Among 10 crystals of four elements, find one with an effective electron mass of 0.514 mₑ to within 0.060 mₑ. Each candidate needs its own PBE calculation in SIESTA. Structural relaxation was done first, with PBEsol, not with the method used for the values here.

Below is the minimum direct gap for each candidate. These values come from earlier calculations.

| candidate | minimum direct gap (eV) |
|---|---|
| ScNb2InO8 (P2) | 3.338 |
| AlCdSbS4 (I-4) | 1.496 |
| Ti4SN4O (Cm) | 2.107 |
| Zn5TeSe3S (Imm2) | 1.344 |
| ScAl2InO6 (P-3m1) | 3.159 |
| Sr2ZrTiO6 (P4/mmm) | 2.142 |
| Y2Al2InN5 (R3m) | 1.314 |
| LiLa2TaO6 (P2_1/c) | 4.018 |
| SrZr2PbO6 (Pmm2) | 3.592 |
| Sr2ZrHfO6 (C2/m) | 3.880 |

Earlier work on crystals of four elements helps here. In those crystals, the effective electron mass mostly rises as the minimum direct gap rises. So we pick candidates accordingly. Sr2ZrTiO6 comes first. Its effective electron mass is 0.649 mₑ. That is too high. So we pick a crystal with a smaller minimum direct gap: Ti4SN4O, whose minimum direct gap is 2.107 eV. It gives 1.009 mₑ. The result for Ti4SN4O moved away from the target, against the rule of thumb. So the minimum direct gap is not all that counts. We carry on. A smaller minimum direct gap should bring the value down. So we try Y2Al2InN5, at 1.314 eV. The result is 0.369 mₑ. A straight line through the last two results puts the target at a minimum direct gap of about 1.494 eV. Of the candidates left, AlCdSbS4 comes nearest, at 1.496 eV, and it gave 0.484 mₑ. So this crystal is the one sought. We stop here.